We search 11 crystals that contain vanadium for a density of 9.348 g/cm³ within 0.200 g/cm³, running CHGNet 0.3.0 in the chgnet package on one candidate after another.

Each candidate's mean atomic mass is already known and appears below.

| candidate | structure | mean atomic mass (u) |
|---|---|---|
| V2GaN | P6_3/mmc | 46 |
| V2WN3 | P3 | 55 |
| Ba2VSbO6 | P4/mmm | 54 |
| Hf3VO8 | Cmmm | 60 |
| HfVO4 | I-4m2 | 49 |
| VNi3 | I4/mmm | 57 |
| Li2NbVO6 | R3 | 25 |
| TiVO4 | I-4m2 | 27 |
| HfVO4 | R-3m | 49 |
| Sr3HfVO7 | I4mm | 50 |
| TiVO3 | R3c | 29 |

Earlier results show a trend within crystals that contain vanadium. A higher mean atomic mass mostly comes with a higher density, which points to the next candidate.

We start with VNi3, which gives 8.454 g/cm³. The value undershoots, so we select Hf3VO8, whose mean atomic mass of 60 u is higher. This gives 9.282 g/cm³. This crystal meets the target of 9.348 g/cm³, so the search ends after two runs.